### The band gap of GeO2 (rutile) as a function of thickness of a film with (100) faces

The question taken up next concerns GeO2 (rutile): which thickness of a film with (100) faces gives it a band gap of 1.71 eV, to within 0.04 eV? It is settled by calculations with RPBE in PySCF. Before these calculations, all structures were relaxed with PBE. Calculations are available at 4.5, 6.7, 8.9 and 11.2 Å and at no other settings.

The first run, at 8.9 Å, gives 1.86 eV.

The value exceeds the target, but one run alone does not reveal which way the setting should change. A second run at 4.5 Å gives 2.40 eV.

Going in the opposite direction, to 11.2 Å, gives 1.69 eV, since the previous step had led the wrong way.

This lies within the tolerance of the target, and the search ends after three runs.